# A target formation energy among crystals of space group Pmn2_1

Using SevenNet-l3i5 in SevenNet 0.13.0, we calculate the formation energy of 15 crystals of space group Pmn2_1 one by one until a value of −1.083 eV/atom, within 0.100 eV/atom, turns up. From earlier calculations, the mean nearest-neighbour distance of each candidate is already known:

```
candidate	mean nearest-neighbour distance (Å)
Zn3WN4	1.9498
Al2CoCu	2.4800
YTaO4	1.9548
CoPtSi2	2.3340
NbCo2NiSi2	2.3514
CuSiO3	1.6668
Li2ZnSiS4	2.2337
PdPtGe2	2.5076
Ca2Zr2SO5	2.1989
Co2ReWP2	2.2542
GaAlSb2	2.6789
SrSn2PbO6	2.1843
SiGeO4	1.8287
FeCoB2	1.9661
NiPtSiGe	2.3974
```

Among crystals of space group Pmn2_1, a larger mean nearest-neighbour distance has mostly gone with a higher formation energy in earlier results, and this guides which candidate we try.

For YTaO4, the first crystal calculated, the formation energy is −3.125 eV/atom.

Because the result is too low, PdPtGe2 is calculated next. Its mean nearest-neighbour distance of 2.5076 Å is larger, and it yields −0.484 eV/atom.

Following a straight line through the last two points, we look for a mean nearest-neighbour distance near 2.3822 Å. That leads to NiPtSiGe (2.3974 Å), with a result of −0.516 eV/atom.

That result is too high, so a crystal with a smaller mean nearest-neighbour distance comes next: Li2ZnSiS4, whose mean nearest-neighbour distance is 2.2337 Å. It gives −1.018 eV/atom.

The result is close enough to −1.083 eV/atom, so we have found the crystal we were after.